**Finding the pressure that gives LaLuO3 (P-3m1) the wanted volume per atom**

At which pressure does the volume per atom of LaLuO3 (P-3m1) reach 13.9 Å³, within 0.1 Å³? We answer this with PBE calculations in VASP. We pick the answer from 0, 1.5, 3 and 6 GPa, because those are the only settings we can run.

We start at 0 GPa and get 14.6 Å³.

So far the result is too high. We know that pressure lowers the volume per atom, so the next run uses 3 GPa and gives 14.3 Å³.

A straight line through the last two points meets the target at roughly 7.0 GPa. At 6 GPa, the nearest setting, we get 14.0 Å³.

That is within the tolerance, so no further runs are needed.